Calculations with PET-MAD-S 1.6 in UPET were used to determine at which strain along [0001] under uniaxial stress the uniaxial stress of AuPbO2 (P6_3/mmc) comes to -1.496 GPa, within 0.200 GPa. Runs are available at -1.6, -0.8, +0.8 and +1.6 % and at no other settings, which means the setting in question can only be one of these.

At +0.8 %, the first value obtained is 1.002 GPa. It is known that more stretching needs more tensile stress. With the current value too high, this pointed the search toward -1.6 %, and the run there gave -1.846 GPa. The target now lies between the results at -1.6 % and +0.8 %, so the next run is made at -0.8 %, between the two, and gives -0.989 GPa. Although -1.496 GPa falls between the results of the adjacent settings -1.6 % and -0.8 %, neither lies within the tolerance, so the search ends without a match. The best available setting is -1.6 %, giving -1.846 GPa, and interpolating linearly between the two results gives about -1.27 %.